# Finding the strain along [11-20] under uniaxial stress at which HfSe2 (CdI2 type) reaches a given minimum direct gap

Runs with PBEsol0 in PySCF were made to find the strain along [11-20] under uniaxial stress at which HfSe2 (CdI2 type) had a minimum direct gap of 2.69 eV, within 0.01 eV. All structures used here had been relaxed beforehand with PBE+D3(BJ). The workflow allowed runs at -1.5, -1, -0.5 and 0 % and at no other settings.

The first run, at 0 %, gave 2.79 eV.

A value that was too high came from the first run, which had used the setting at the end of the range. The search therefore continued with -1 % on the only side left, and this run gave 2.76 eV.

The change was in the right direction but too small. A run further on, at -1.5 %, gave 2.70 eV.

This was within the tolerance of the target, and the search ended after three runs.

Each run from the steps above appears in the table below, listed in the order of execution.

```
strain (%),minimum direct gap (eV)
0,2.79
-1,2.76
-1.5,2.70
```